### Adjusting the biaxial strain in the (100) plane to set the volume per atom of VWC2 (Pmm2)

We sought the biaxial strain in the (100) plane at which VWC2 (Pmm2) had a volume per atom of 9.61 Å³, within 0.02 Å³, and answered the question with PBE in VASP. No settings other than -2.25, -1.5, -0.75 and 0 % could be used for the runs.

The value obtained in the first run, at -0.75 %, was 9.84 Å³. The current result was too high. As stretching a crystal usually gives it more volume, the setting was moved to -1.5 %, where the value came out at 9.73 Å³. By a linear estimate through the last two points, the target lay at about -2.32 %. At -2.25 %, the nearest setting that could be used, the result was 9.61 Å³. This result met the target of 9.61 Å³ within the tolerance, which ended the search after three runs.